**Screening crystals that contain boron for a wanted minimum optical phonon frequency**

The aim is to find which of 13 crystals that contain boron has a minimum optical phonon frequency of 130 cm⁻¹, within 10 cm⁻¹. The minimum optical phonon frequency is calculated for one candidate at a time with PBEsol in Quantum ESPRESSO 7.5. The table below lists the mean nearest-neighbour distance of every candidate, taken from earlier calculations.

| candidate | mean nearest-neighbour distance (Å) |
|---|---|
| AlBN2 (C2) | 1.557 |
| MoB2 (I4_1/amd) | 1.969 |
| LiBO2 (I-42d) | 1.602 |
| Sc3TlB (Pm-3m) | 2.507 |
| InBSbN (R3m) | 1.887 |
| InB2N3 (P3m1) | 1.616 |
| GaBAs2 (R3m) | 2.174 |
| AlBAs2 (P-4m2) | 2.216 |
| In2BAsP2 (I-4m2) | 2.331 |
| ScB3N4 (P-43m) | 1.687 |
| BC2N (P222_1) | 1.546 |
| In2BSb2P (I-4m2) | 2.456 |
| Al2BAsP2 (Imm2) | 2.129 |

For crystals that contain boron, earlier results show that a larger mean nearest-neighbour distance mostly goes with a lower minimum optical phonon frequency, and the choice of candidates followed this trend.

The first calculation, for In2BSb2P, gives 30 cm⁻¹.

This is too low, so a crystal with a smaller mean nearest-neighbour distance is next: AlBAs2, whose mean nearest-neighbour distance is 2.216 Å. It gives 116 cm⁻¹.

The last two results give a linear estimate of about 2.177 Å for the mean nearest-neighbour distance. Among the candidates left, GaBAs2 is closest with 2.174 Å, and its result is 81 cm⁻¹.

Against the rule of thumb, GaBAs2 gives a result further from the target. The mean nearest-neighbour distance alone therefore does not decide the outcome, and the search goes on. Since the value is too low, the next candidate is Al2BAsP2, with a smaller mean nearest-neighbour distance of 2.129 Å. Its result is 134 cm⁻¹.

The search stopped here, since this crystal gives the required value within the tolerance.